The aim was to find the share of In replaced by Al for which the volume per atom of GaIn3Te4 (I-42m) equals 29.54 Å³ to within 0.20 Å³. To this end, AM05 calculations were run with SIESTA. Runs are available at 0, 33.3, 66.7 and 100 % only.

At 66.7 %, a value of 28.42 Å³ was obtained in the first run. With the value below the target and only one run available, a second point was required. At 100 %, 26.69 Å³ was obtained. A straight line through the last two runs reaches the target at about 45 %. The nearest available setting, 33.3 %, was used next and gave 29.41 Å³. The target of 29.54 Å³ is thus met within the tolerance, and the search is ended after three runs.